The aim of this series of runs is to find the pressure at which the density of ReMoTe4 (P-6m2) reaches 8.755 g/cm³, within 0.050 g/cm³. Each run is an rVV10 calculation in the unnamed code. The settings available for runs are 0, 1.5, 3 and 6 GPa, and each run uses exactly one of them.

The search begins at 6 GPa, where the result is 9.197 g/cm³. The value so far was too high, and since pressure raises the density, the search moved to 1.5 GPa, which gave 8.486 g/cm³. According to a linear estimate based on the last two runs, the target is reached at about 3.2 GPa. The nearest available setting is 3 GPa, where the result is 8.746 g/cm³. As this lies within the tolerance of the target, the search ended at this point.